Biaxial strain in the (0001) plane needed for a chosen mean nearest-neighbour distance in GaIn5P6 (P3m1)

This entry tracks a search for the biaxial strain in the (0001) plane that brings the mean nearest-neighbour distance of GaIn5P6 (P3m1) to 2.5067 Å, within 0.0020 Å, using PBEsol calculations in VASP. Calculations are available only at the following settings: -2, -1, 0, +1 and +2 %.

At 0 %, the starting point, the result is 2.4945 Å. The value so far is too low. Since stretching a crystal usually moves its atoms apart, the next setting to try is +1 %, which gives 2.5072 Å. That meets the target within the tolerance, which ends the search after two runs.